## The minimum direct gap of crystals that contain gallium: a screening

Calculations with r2SCAN+rVV10 in the unnamed plane-wave code, one candidate at a time, should find which of 12 crystals that contain gallium has a minimum direct gap of 3.082 eV within 0.200 eV.

Earlier calculations give the volume per atom of each candidate, as the following table lists.

| candidate | volume per atom (Å³) |
|---|---|
| ScAlGa2O6 (P-6m2) | 10.484 |
| Ga2Bi2Te3S3 (Pm) | 26.855 |
| GaInAs2 (R3m) | 25.302 |
| GaInSbAs (R3m) | 28.282 |
| Sc4GaN5 (Immm) | 10.955 |
| Ga3InSe4 (P3m1) | 25.653 |
| Al3GaInSb5 (R3m) | 30.092 |
| AlGa2BN4 (Cm) | 9.660 |
| LaGaBi2O6 (R3) | 14.578 |
| GaAsP2Se6 (R3) | 25.431 |
| LaYGa2O6 (I-42m) | 11.229 |
| GaBO3 (R-3c) | 8.506 |

Earlier results for crystals that contain gallium guide the search. In these crystals, the minimum direct gap is mostly smaller when the volume per atom is larger.

1. We begin with GaInAs2 and obtain 0.158 eV.
2. A smaller volume per atom should raise the value, so we try ScAlGa2O6 (10.484 Å³) and find 3.307 eV.
3. Joining the last two results by a straight line, we expect the target at a volume per atom of about 11.543 Å³. LaYGa2O6, at 11.229 Å³, lies nearest and gives 4.113 eV.
4. LaYGa2O6 does not follow the rule of thumb: its result lies further from the target, so more than the volume per atom matters. Since the value is too high, we choose LaGaBi2O6, with a larger volume per atom of 14.578 Å³. The calculation gives 2.964 eV.

This crystal is therefore the one the search looks for.